Our candidates are 13 crystals that contain silicon. The goal is a minimum direct gap of 3.06 eV, within 0.10 eV. Each calculation uses PBEsol in SIESTA and covers one crystal. The crystal structures were relaxed beforehand with a different method, PBE. We do not need to calculate the mean atomic mass. It is known for all candidates:

| candidate | structure | mean atomic mass (u) |
|---|---|---|
| Zr6SiGeO16 | C2 | 37.7 |
| Si5GeN8 | Pm | 23.2 |
| Mg2SiO4 | I-42d | 20.1 |
| Mg2SiSnP4 | C2 | 39.9 |
| Mg2SiSnAs4 | C2 | 61.9 |
| Ti3Pt3SiGe2 | P3m1 | 100.2 |
| ZrSi5N8 | I-4 | 24.6 |
| SiO2 | C222_1 | 20.0 |
| RuSi | P2_13 | 64.6 |
| Sc2Si2O7 | C2/m | 23.5 |
| SnSiO4 | Cc | 35.1 |
| CdSi2SnO7 | C2 | 36.3 |
| MgZnSiGeO6 | R3 | 28.6 |

Earlier results for crystals that contain silicon show that those with a higher mean atomic mass mostly have a smaller minimum direct gap. We use this to guide the choice.

Our first calculation is for Mg2SiO4. It gives 4.09 eV. We are above the target. So we look for a higher mean atomic mass. SnSiO4, at 35.1 u, gives 3.06 eV. It meets the target within the tolerance. We have found our crystal.